Biaxial strain in the (0001) plane required for a target volume per atom in Co2Cu3 (R-3m)

This search determines the biaxial strain in the (0001) plane that gives Co2Cu3 (R-3m) a volume per atom of 11.56 Å³ within 0.01 Å³. Each run is a PET-OMat-S calculation in UPET 0.3.1. The available settings are limited to -0.5, 0, +0.5 and +1 %.

The search begins at +0.5 %, which gives 11.48 Å³. The next run uses +1 % and gives 11.56 Å³. It was chosen because the value so far is too low and stretching a crystal usually gives it more volume. This run is within the tolerance. No further settings are tried.